I want to find, among 12 films with (010) faces, one with an electron affinity of 2.76 eV, within 0.07 eV. I compute the candidates one after another with WC in SIESTA 5.4.2. Before these calculations, I had relaxed the crystal structures with r2SCAN. Earlier calculations give the following band gap for the candidates.

```
candidate           crystal structure    film  band gap (eV)
MgZnO2(010)                    Pmc2_1   5.6 Å          2.289
Sc2Ge2Te4Se(010)                   Cm  11.5 Å          1.093
Sn2Te5(010)                      C2/m   8.6 Å          0.684
CuPbAsO4(010)                     P-1  11.4 Å          2.082
Li2TiO3(010)                     C2/c   8.6 Å          2.154
Ge2TeSe(010)                       Cm   8.1 Å          0.863
Ge2Sb2Te5(010)                     Cm  12.0 Å          0.538
ZnSnAsP(010)                       Cc   8.1 Å          0.648
AlGaInAs3(010)                   Imm2   6.2 Å          0.299
In3SbAsP(010)                      Cm   8.9 Å          1.068
Al3GaIn2As3P3(010)                 Cm   6.1 Å          0.555
Na5LiC6(010)                     Imm2  18.2 Å          3.295
```

Earlier results for films with (010) faces show that those with a larger band gap mostly have a smaller electron affinity. I use this to guide the choice of the next candidate. I start with CuPbAsO4(010). Its electron affinity comes out as 3.53 eV. Since the result exceeds the target, I choose Na5LiC6(010), with a larger band gap of 3.295 eV. It yields 1.19 eV. A straight line through the last two results puts the target at a band gap of about 2.481 eV. Among the remaining candidates, MgZnO2(010) comes nearest (2.289 eV). It gives 3.04 eV. I stopped the search after three runs. The results and the search rule point to a band gap between 2.289 eV and 3.295 eV for a crystal with a value near 2.76 eV, yet no candidate I have not yet computed lies in this interval. Of the crystals computed, MgZnO2(010) came closest, with 3.04 eV.